# Biaxial strain in the (001) plane required for a target density in Rb6AlGaO6 (Cm)

To find at which biaxial strain in the (001) plane the density of Rb6AlGaO6 (Cm) comes to 4.08 g/cm³, within 0.01 g/cm³, we ran calculations with MACE-MPA-0 in MACE. The available settings are limited to -3.6, -2.4, -1.2 and 0 %, and no runs are possible between or beyond them.

Starting at 0 %, the calculation gives 4.04 g/cm³. The value so far is too low. Since stretching a crystal usually lowers its density, the next run moves to -1.2 %, which gives 4.08 g/cm³. The value falls within the tolerance of the target, which completes the search in two runs.